Calculations with LDA in GPAW 26.7.0 were used to find the biaxial strain in the (11-20) plane that brings the in-plane stress of BaTiO3 (R3m) to 4.3 GPa within 0.5 GPa. Within this data set, the setting takes the values -1.6, -0.8, +0.8 and +1.6 % only.

The initial calculation at -1.6 % yields -5.9 GPa. It is known that more stretching needs more tensile stress. As the value so far is too low, the next run used -0.8 % and yielded -2.6 GPa. The last two results, connected by a straight line, meet the target at about +0.87 %. At +0.8 %, the closest available setting, the result is 2.4 GPa. Drawing a straight line through the last two points places the target at about +1.41 %. The run at +1.6 %, the nearest available setting, gives 4.5 GPa. The result agrees with the target of 4.3 GPa within the tolerance, so no further runs were made.